This page records a search among 16 crystals of three elements for a minimum direct gap of 4.7 eV (tolerance 0.1 eV). Each candidate was calculated individually with PBE0@PBE as implemented in GPAW 26.7.0. The crystal structures used here had previously been relaxed with PBEsol.

Each candidate is listed below together with its known mean atomic mass.

```
candidate         mean atomic mass (u)
Y5GaN6 (P-6m2)                      50
Rb4HgP2 (R-3m)                      86
AlIn3N4 (Pmm2)                      53
SICl (R-3)                          65
MgCdTe2 (P3m1)                      98
NaTlO (P6_3mc)                      81
CdZnS2 (Pm)                         60
Cd4SeS3 (Pm)                        78
MgZrN2 (R-3m)                       36
BaMg2As2 (P-3m1)                    67
Ga3SbP2 (I-4m2)                     65
SnSiO4 (P2_1/c)                     35
TlSbI4 (Cmmm)                      139
MgCdS2 (P-4m2)                      50
CsGaSe3 (P2_1/c)                    88
NbNO (C2/m)                         41
```

Earlier results for crystals of three elements show that those with a higher mean atomic mass mostly have a smaller minimum direct gap. This tendency guides the choice of the next candidate. A first calculation on Cd4SeS3 yields 2.6 eV. The value lies below the target. SnSiO4, whose mean atomic mass is lower at 35 u, is therefore calculated next and gives 4.7 eV. Since the value is within the tolerance, this crystal is identified as the one sought, and no further candidates need to be examined.